The question here is which of 12 films that contain germanium has a band gap of 0.888 eV to within 0.090 eV. We calculate the band gap candidate by candidate with r2SCAN, using VASP 6.6.1. Earlier calculations give the mean nearest-neighbour distance for every candidate, as summarised in the following table.

| candidate | crystal structure | film | mean nearest-neighbour distance (Å) |
|---|---|---|---|
| HfGeO4(010) | Cmmm | 13.3 Å | 1.9174 |
| Li2GePbS4(100) | I-42m | 9.7 Å | 2.3651 |
| GePb3C2(11-20) | P3m1 | 5.9 Å | 2.1793 |
| NiRuSiGe(100) | P2_1 | 9.3 Å | 2.3476 |
| CoPtSiGe(010) | Pmc2_1 | 6.0 Å | 2.2891 |
| Ca2GeSn(010) | Amm2 | 7.0 Å | 2.8835 |
| GeSnO4(010) | Cmmm | 6.6 Å | 1.9186 |
| CoNiSiGe(110) | Pmm2 | 8.9 Å | 2.3160 |
| Ge2N2O(110) | Cmc2_1 | 19.7 Å | 1.7796 |
| Si2Ge2SnC(11-20) | P3m1 | 3.8 Å | 2.1119 |
| Ti2SiGe(100) | C2/m | 8.7 Å | 2.6252 |
| NiPdSiGe(100) | Pmn2_1 | 10.0 Å | 2.3355 |

Earlier results for films that contain germanium show that those with a larger mean nearest-neighbour distance mostly have a smaller band gap, and we use this to guide the choice among them. First in line is GeSnO4(010). Its band gap is 1.915 eV. To bring the result down, we pick a crystal with a larger mean nearest-neighbour distance, namely GePb3C2(11-20) (2.1793 Å), and obtain 0.485 eV. From a linear estimate based on the last two results, the target corresponds to a mean nearest-neighbour distance near 2.1058 Å. The closest remaining candidate is Si2Ge2SnC(11-20) (2.1119 Å), which yields 0.775 eV. Our results, together with the rule that guided the search, narrow the mean nearest-neighbour distance of the wanted crystal to a window from 1.9186 Å to 2.1119 Å. No untried candidate lies in that window, so the search ends here after three runs. The closest result was 0.775 eV for Si2Ge2SnC(11-20).